## Search among crystals that contain nitrogen for a target band gap

Which of 10 crystals that contain nitrogen has a band gap of 0.52 eV, within 0.10 eV? The band gap is calculated with LDA (VWN) in FLEUR MaX-R8.1, one candidate at a time. All calculations start from structures relaxed with r2SCAN. Below, the known mean atomic mass is given for each candidate.

\begin{tabular}{lrr}
\hline
candidate & structure & mean atomic mass (u) \\
\hline
Al4PN3 & Pm & 23 \\
ScInN2 & C2/m & 47 \\
RuMoN2 & R-3m & 56 \\
TiVN2 & Pmm2 & 32 \\
AlN & wurtzite & 20 \\
AlN & zinc blende & 20 \\
Ba3SbN & P6\_3/mmc & 110 \\
Zr2W3N5 & P-6m2 & 80 \\
ZrTaCN & R3m & 75 \\
ZrAlCN & R3m & 36 \\
\hline
\end{tabular}

The choice is guided by earlier results for crystals that contain nitrogen: those with a higher mean atomic mass mostly have a smaller band gap.

The search begins with TiVN2, which gives 0.00 eV.

Since the result is too low, Al4PN3 is chosen for its lower mean atomic mass (23 u). It gives 0.55 eV.

Here the result falls within the tolerance, identifying this crystal as the one looked for.